I searched 11 crystals of space group Pm that contain phosphorus for a band gap of 0.780 eV, allowing 0.040 eV either way, calculating one candidate at a time with PW91 in GPAW 26.7.0. I took the crystal structures as relaxed with PBE and did not relax them again.

Each candidate is listed below with its mean atomic mass, known in advance.

| candidate | mean atomic mass (u) |
|---|---|
| Al3GaIn4As2P6 | 59 |
| AlGaBP3 | 33 |
| Si5GeP8 | 33 |
| Al2BP3 | 26 |
| Al3GaB2P6 | 30 |
| Ga2BP3 | 41 |
| AlGa3B2P6 | 37 |
| AlGaIn2AsP3 | 62 |
| Al4Sb2AsP | 57 |
| AlGaSbP | 62 |
| Si3Ge3P8 | 39 |

In my earlier results for crystals of space group Pm that contain phosphorus, those with a higher mean atomic mass mostly have a smaller band gap. I used this to guide the choice, but only within crystals of space group Pm that contain phosphorus.

The first candidate was AlGaBP3. Its band gap came out as 0.904 eV.

That is too high, so I moved to a crystal with a higher mean atomic mass: AlGa3B2P6, at 37 u. It gave 0.862 eV.

From a linear estimate through the last two results, the target lies near a mean atomic mass of 45 u. The closest remaining candidate is Ga2BP3, at 41 u. It gave 0.782 eV.

With this result within the tolerance, the search is over after three runs, and this is the crystal I was after.